Which crystal, of 12 sheets that contain tellurium, reaches an ionisation energy of 6.12 eV, within 0.05 eV? Candidates are calculated singly with r2SCAN+D4 in VASP 6.6.1. Atomic positions and cells were first relaxed with PBE+D3(BJ).

The table lists the band gap of each candidate, taken from earlier calculations.

\begin{tabular}{lrr}
\hline
candidate & form & band gap (eV) \\
\hline
Bi4Te3S3 & 2 layers & 0.30 \\
Bi2Sb4Te6Se3 & 2 layers & 0.62 \\
BiSbTe3 & single layer & 1.09 \\
Sb2Te3 & single layer & 0.96 \\
BiSb3Te3Se3 & 2 layers & 0.15 \\
Bi2TeSe2 & single layer & 1.53 \\
Ga5InTe6 & single layer & 1.65 \\
Bi4Te5Se & 2 layers & 0.72 \\
BiSb3Te6 & single layer & 1.04 \\
GaTe & single layer & 1.82 \\
Bi2Te2S & 3 layers & 0.61 \\
In3TeSeS & single layer & 1.96 \\
\hline
\end{tabular}

The choice is guided by earlier results for sheets that contain tellurium: where the band gap is larger, the ionisation energy is mostly higher as well.

Starting with Bi4Te3S3 gives 5.25 eV. The last result is too low. A larger band gap points to Ga5InTe6 (1.65 eV), which gives 5.18 eV. The result for Ga5InTe6 moved away from the target, against the rule of thumb. So the band gap is not all that counts. The search continues. Since the value is too low, In3TeSeS is tried next for its larger band gap of 1.96 eV. It gives 6.09 eV. The result lies within the tolerance, so this is the crystal being sought.